We now ask which of 11 crystals of space group I-4m2 has a longitudinal speed of sound of 3.326 km/s, within 0.200 km/s. The longitudinal speed of sound is calculated with PET-OMAD-S in UPET 0.3.1, one candidate at a time.

The table below lists the mean atomic mass of each candidate, which is already known.

```
candidate   mean atomic mass (u)
ScAl2N3                       23
Al2InAs2P                     58
AlIn2SbP2                     73
GaIn2SbAs2                    95
ZnCd2Se3                      88
Mg2HgTe2Se                    97
Al2GaN3                       28
HfPdRuSi2                     88
NbAl2Ru                       62
In5Sb2As3                    104
Be5SeS4                       25
```

To choose among the candidates, we use a trend seen in earlier results for crystals of space group I-4m2: those with a higher mean atomic mass mostly show a lower longitudinal speed of sound.

We start the search with NbAl2Ru and obtain 5.917 km/s.

This is too high, so we turn to a crystal with a higher mean atomic mass: Mg2HgTe2Se, whose mean atomic mass is 97 u. It gives 3.215 km/s.

With this, the target of 3.326 km/s is met, and the search among the crystals ends.